# Locating a target density among crystals of two elements

Among 12 crystals of two elements, one with a density of 5.3 g/cm³ to within 0.4 g/cm³ is sought. Each candidate in turn is calculated with PET-OMAD-S in UPET. The following table gives the known mean atomic mass of every candidate.

```
candidate     structure  mean atomic mass (u)
LiAl3        Cu3Au type                 21.97
Nb4N3            I4/mmm                 59.09
MgZn2              C2/c                 51.69
NbGe2              Fddd                 79.39
Ge5As3           P4/mmm                 73.49
PdPb2            I4/mcm                173.61
Hg3Sb             Fm-3m                180.88
Ag3Hg        Cu3Au type                131.05
Nb3W2              Fmmm                129.28
Be2C       antifluorite                 10.01
Sc3Ta2             P3m1                 99.35
LaH3              Fm-3m                 35.48
```

Earlier results for crystals of two elements show that those with a higher mean atomic mass mostly have a higher density. This relation guides the choice among the candidates.

The first candidate is Ag3Hg, whose density comes out as 12.4 g/cm³. The result is too high. The next candidate therefore has a lower mean atomic mass: LaH3, at 35.48 u, which gives 5.6 g/cm³. With this result the search is complete after two runs, and this crystal is the one sought.